Which strain along [010] under uniaxial stress gives VPt (Pmma) a Fermi velocity of 3.201 ×10⁵ m/s, within 0.007 ×10⁵ m/s? We address this with LDA calculations in FLEUR MaX-R8.1. The geometries come from an earlier relaxation with r2SCAN. Calculations are available only at -1.6, -0.8, 0, +0.8 and +1.6 %.

The first run, at 0 %, gives 3.136 ×10⁵ m/s.

This is below the target. We probe a second setting, -1.6 %, to find the trend. The result is 3.198 ×10⁵ m/s. It matches 3.201 ×10⁵ m/s within the tolerance. The search ends after two runs.